A search among crystals of space group P3m1 for a chosen effective electron mass

The question was which of 8 crystals of space group P3m1 has an effective electron mass of 0.332 mₑ, within 0.010 mₑ. The effective electron mass had to be calculated with PBEsol in the unnamed plane-wave code for one candidate at a time.

From earlier calculations, the minimum direct gap of every candidate is already known. The values are as follows.

| candidate | minimum direct gap (eV) |
|---|---|
| Si3CO8 | 5.1 |
| ZrSi3C4 | 0.5 |
| MgZn2CdS4 | 1.6 |
| MgZn3TeS3 | 0.3 |
| AlGaBN3 | 3.3 |
| YGaP2 | 1.1 |
| MgZn5Te5S | 0.6 |
| TiSi3C4 | 1.1 |

In earlier results for crystals of space group P3m1, the minimum direct gaps and effective electron masses mostly rise together, a larger minimum direct gap going with a larger effective electron mass. I used this when choosing among the candidates.

The first candidate was MgZn3TeS3, for which the effective electron mass came out as 0.150 mₑ.

As the value was too low, I moved to MgZn2CdS4, whose minimum direct gap of 1.6 eV is larger. It gave 0.174 mₑ.

The result being too low, the next candidate was AlGaBN3, which has a larger minimum direct gap (3.3 eV). It gave 0.405 mₑ.

I regret that the search ended without finding a crystal that meets the requirement. By the rule that guided it and by the results obtained, the minimum direct gap of the wanted crystal should fall between 1.6 eV and 3.3 eV. No untried candidate lies in that interval. Of all the crystals computed, AlGaBN3 came closest, with 0.405 mₑ.